Target: a formation energy of -0.173 eV/atom, within 0.030 eV/atom, among 14 crystals of space group Pm. Candidates are calculated sequentially with PBE+D3(BJ) in GPAW.

The candidates and their mean nearest-neighbour distance, as found in earlier calculations, are as follows.

| candidate | mean nearest-neighbour distance (Å) |
|---|---|
| W3MoTeSe4S3 | 2.472 |
| ReTeSe | 2.573 |
| GaInSeS | 2.488 |
| CdSn5O6 | 2.173 |
| Al6Ga2Te3Se5 | 2.509 |
| Ta2ReMoTe4S4 | 2.514 |
| WMoTe4 | 2.732 |
| AlInTeSe | 2.566 |
| NbW3Se4S4 | 2.454 |
| ScVAs2Cl2 | 2.426 |
| TiWMo2Te8 | 2.728 |
| TiWMo2Se8 | 2.537 |
| InBi2SbTe6 | 3.021 |
| GaSbTeSe2 | 2.740 |

In earlier results for crystals of space group Pm, crystals whose mean nearest-neighbour distance is larger mostly have a formation energy that is higher as well. This trend steers the search.

1. The first candidate is TiWMo2Te8, with a calculated formation energy of -0.296 eV/atom.
2. As the value falls short of the target, a crystal with a larger mean nearest-neighbour distance is chosen next. This is GaSbTeSe2, at 2.740 Å, and the result is -0.264 eV/atom.
3. The last result is short of the target, so the search moves to InBi2SbTe6, which has a larger mean nearest-neighbour distance (3.021 Å). It returns -0.200 eV/atom.

This crystal meets the target of -0.173 eV/atom, which concludes the search after three runs.